### Density of crystals of three elements: selection of a candidate

This section searches 14 crystals of three elements for a density of 4.12 g/cm³, with a tolerance of 0.20 g/cm³. The density of each candidate is computed in turn with VASP 6.6.1 at the PBEsol level.

For all candidates the mean atomic mass is known in advance. The values are:

| candidate | mean atomic mass (u) |
|---|---|
| CoCuAg2 (P2/m) | 84.6 |
| YAl2N3 (P3m1) | 30.8 |
| Mo2AsP (P-6m2) | 74.4 |
| BaCuSb (P6_3/mmc) | 107.5 |
| GeSn3Se8 (C2) | 88.4 |
| CrW3O12 (Cm) | 49.7 |
| SrZrSb2 (R-3m) | 105.6 |
| Hg2Pb3Se5 (C2/m) | 141.8 |
| SrGa2Cd2 (I4/mmm) | 90.4 |
| Zn3CdSe4 (Cm) | 78.1 |
| MgZn3S4 (P3m1) | 43.6 |
| Co2NiTe4 (spinel) | 98.1 |
| SrAg2Se2 (P-3m1) | 92.3 |
| Al3Cu2Sn (Fmm2) | 54.5 |

Earlier results for crystals of three elements show that those with a higher mean atomic mass mostly have a higher density. This was used to guide the choice.

CrW3O12 is calculated first. Its density is 6.06 g/cm³. The value exceeds the target. Next is YAl2N3, whose mean atomic mass is lower, at 30.8 u. The result is 4.02 g/cm³. The result matches the target of 4.12 g/cm³, so this is the crystal sought. The search took two runs.